Matching a required density of states near the Fermi level within crystals of space group P-3m1 that contain germanium

Among 8 crystals of space group P-3m1 that contain germanium, a density of states near the Fermi level of 0.476 states/eV per atom, within 0.020 states/eV per atom, is sought. Each candidate is calculated in turn with PBE in CP2K. Earlier calculations provide the volume per atom listed below for each candidate.

```
candidate,volume per atom (Å³)
Ru2Ge3,16.3
Pt2Ge3,18.6
YAl2Ge2,21.2
CaAl2Ge2,22.1
LaAl2Ge2,23.0
Ni2Ge3,15.5
SrAl2Ge2,23.8
GeSn,30.4
```

Within crystals of space group P-3m1 that contain germanium, earlier results show volume per atom and density of states near the Fermi level mostly moving in opposite directions, a larger volume per atom with a lower density of states near the Fermi level. This guides the search. For CaAl2Ge2, the first candidate, the density of states near the Fermi level is 0.109 states/eV per atom. The value lies below the target, so Ni2Ge3 is chosen for its smaller volume per atom, 15.5 Å³. It yields 0.561 states/eV per atom. Following a linear estimate, the target should lie at a volume per atom of about 16.7 Å³. No remaining crystal is closer to this than Ru2Ge3, at 16.3 Å³. Its result is 0.529 states/eV per atom. This is too high, so the next candidate has a larger volume per atom: Pt2Ge3, with 18.6 Å³. It gives 0.485 states/eV per atom. After four runs, Pt2Ge3 meets the target with 0.485 states/eV per atom.